The question is which pressure gives Zr3NbO8 (I4/mmm) a density of 6.47 g/cm³, within a tolerance of 0.01 g/cm³. Each step is a calculation with r2SCAN, carried out in the unnamed code. Because runs can only be performed at 0, 1.5, 3, 4.5 and 6 GPa, the question comes down to choosing among these settings.

The search begins at 0 GPa, where the result is 6.33 g/cm³.

It is known that pressure raises the density. Since the value found so far is too low, the search shifts accordingly to 3 GPa, where the result is 6.40 g/cm³.

Fitting a straight line to the last two points puts the target near 6.0 GPa. At 6 GPa, the nearest setting available, the result is 6.47 g/cm³.

That falls inside the tolerance, which brings the search to a close.